Matching a desired surface energy among films with (11-20) faces

This search aims to find which of 10 films with (11-20) faces reaches a surface energy of 2.124 J/m², to within 0.060 J/m². The calculations use PBEsol in VASP, one crystal after another. Previous calculations supply the starting point here, namely the mean nearest-neighbour distance of each candidate:

```
candidate       crystal structure    film  mean nearest-neighbour distance (Å)
AlCuAg(11-20)                P3m1   4.2 Å                                 2.53
CdSnTe2(11-20)               R-3m   4.4 Å                                 2.82
InAlN2(11-20)                P3m1   9.9 Å                                 1.92
LaAuGe(11-20)              P6_3mc   9.0 Å                                 2.72
ZnSiP2(11-20)                P3m1   7.5 Å                                 2.22
AlN(11-20)               P6_3/mmc   9.9 Å                                 1.89
GaInN2(11-20)                R-3m   7.8 Å                                 2.09
TaAlSiC(11-20)                R3m   7.6 Å                                 2.13
CoCu(11-20)               WC type  12.3 Å                                 2.39
TaHgS2(11-20)                R-3m   6.6 Å                                 2.46
```

Past results for films with (11-20) faces suggest that a larger mean nearest-neighbour distance mostly comes with a lower surface energy. The search leans on that tendency when picking candidates.

The calculation begins with TaHgS2(11-20) and returns 0.641 J/m².

The value lies below the target. A smaller mean nearest-neighbour distance is needed, and AlN(11-20), with 1.89 Å, gives 2.145 J/m².

The result sits close enough to the target to settle the matter, and the search ends with this crystal after two runs.